# A crystal with a set ionisation energy among single layers

Which of 11 single layers has an ionisation energy of 8.3 eV, within 0.1 eV? Ionisation energy is calculated one candidate at a time with HSE06 in VASP 6.6.1. Before these runs, each structure was relaxed with PBE. Each candidate already has a calculated band gap, listed below.

```
candidate,band gap (eV)
Bi2S3,1.72
NiBr2,3.39
HfSn3Se2S6,1.40
CaCdBr4,4.58
MnI2,3.34
Bi3Sb3Se5S4,1.15
LiGaBr4,3.28
As4Se5S,2.70
Zr2Se3S,1.25
La2MnTe2Se2,2.23
ScCl3,5.51
```

The choice is guided by earlier results for single layers: where the band gap is larger, the ionisation energy is mostly higher.

Beginning with Zr2Se3S, the result is 6.3 eV.

That is too low, so the next candidate has a larger band gap: CaCdBr4, with 4.58 eV. It gives 8.3 eV.

That meets the target. The search ends with this crystal after two runs.